Which share of Ge replaced by Ti gives GeO2 (rutile) a density of 4.1 g/cm³, within 0.1 g/cm³? We find out by calculation with PBE in GPAW 26.7.0. Only the settings 0, 25, 50, 75 and 100 % are open to us.

The starting point is 50 %. There the value is 5.0 g/cm³.
Too high so far. We cannot yet tell which way to move. The second run, at 100 %, yields 4.1 g/cm³.
That result is close enough to the target of 4.1 g/cm³. The search stops here.